I search for the biaxial strain in the (0001) plane that gives Al3GaO6 (R-3) a density of 4.656 g/cm³, within 0.010 g/cm³. The runs use PET-MAD-S 1.6 in UPET. I can run the calculations at -2, -1, 0, +1 and +2 % and at no other settings.

I start at +1 % and get 4.585 g/cm³. At this point the result is too low, and stretching a crystal usually lowers its density. That points to -1 %, and the run there gives 4.722 g/cm³. A straight line through the last two runs reaches the target at about 0.0 %. The nearest setting available is 0 %, and it gives 4.653 g/cm³. The run at 0 % gives 4.653 g/cm³, close enough to 4.656 g/cm³. I need three runs to get there.